Target for Ta3Au (Pm-3n): mean nearest-neighbour distance of 2.668 Å, tolerance 0.001 Å. The setting varied is biaxial strain in the (001) plane. Calculations use PBEsol in VASP. Only -0.75, 0, +0.75 and +1.5 % are open for calculation.

Starting at −0.75 %: 2.650 Å. As stretching a crystal usually moves its atoms apart, a value that is too low calls for a step toward +0.75 %. That run gives 2.668 Å. This is within tolerance of the target, so the search ends.